**Searching crystals that contain selenium for a chosen minimum direct gap**

We have 8 crystals that contain selenium. We want one with a minimum direct gap of 2.8 eV, give or take 0.1 eV. Each candidate is calculated separately with G0W0@PBEsol in VASP. Before these calculations, the structures were relaxed. The method used for that step was PBEsol.

The mean atomic mass does not need to be calculated. The table below gives it for every candidate.

```
candidate,structure,mean atomic mass (u)
MgCdSeS,P3m1,61.94
Ga4SeS3,Pm,56.76
MgCd3Se2S2,P3m1,72.95
MgZnCdSe3,P3m1,73.17
CaZnCdSe3,P3m1,75.80
MgCdHgSe3,P3m1,95.70
MgSe,NiAs type,51.64
YTlSe2,R-3m,112.81
```

Earlier results for crystals that contain selenium show a trend. Those with a higher mean atomic mass mostly have a smaller minimum direct gap. We use this to guide our choice.

First we calculate YTlSe2. The result is 2.6 eV. The result is below what we want. We turn to MgCdHgSe3, which has a lower mean atomic mass of 95.70 u. Its calculation gives 0.8 eV. The result for MgCdHgSe3 moved away from the target. This goes against the rule of thumb. So the mean atomic mass is not all that counts. We continue the search. Since the value is too low, MgSe is tried next because of its lower mean atomic mass of 51.64 u. Its result is 3.7 eV. A linear estimate from the last two results places the target near a mean atomic mass of 65.31 u. The closest remaining candidate is MgCdSeS, at 61.94 u, giving 2.8 eV. This crystal is the one we wanted. The search ends after four runs.